One candidate at a time, PBEsol calculations in VASP 6.6.1 give the Fermi velocity of 15 crystals of space group Cmmm, until one reaches 3.2 ×10⁵ m/s within 0.2 ×10⁵ m/s. The following table lists the volume per atom for each candidate, taken from earlier calculations.

| candidate | volume per atom (Å³) |
|---|---|
| Ti2SiO | 13.52 |
| Fe2CoNi | 10.77 |
| CuPt3 | 14.21 |
| Co3Pd | 11.59 |
| Sn | 27.88 |
| NbSi | 15.42 |
| NbAl | 16.39 |
| Co2NiRu | 11.18 |
| MnZn3 | 13.34 |
| TiNbSi2 | 14.88 |
| AgW3 | 15.92 |
| Cr3Ge | 12.04 |
| Co2NiRh | 11.34 |
| FePt3 | 14.34 |
| TaSi | 15.39 |

The choice of candidate follows a trend from earlier results for crystals of space group Cmmm: where the volume per atom is larger, the Fermi velocity is mostly higher as well.

First calculated is TaSi. Its Fermi velocity comes out as 8.4 ×10⁵ m/s. Too high. The next candidate, Fe2CoNi, has a smaller volume per atom of 10.77 Å³ and gives 2.8 ×10⁵ m/s. A straight line through the last two results puts the target at a volume per atom of about 11.10 Å³. Of the remaining candidates, Co2NiRu comes nearest, at 11.18 Å³, and gives 2.9 ×10⁵ m/s. The result lies below the target. Next is Co3Pd, whose volume per atom of 11.59 Å³ is larger, and the calculation gives 2.9 ×10⁵ m/s. With the value too low, Cr3Ge follows, with a larger volume per atom of 12.04 Å³. It yields 3.1 ×10⁵ m/s. The result is close enough to the target, and the search stops at this crystal.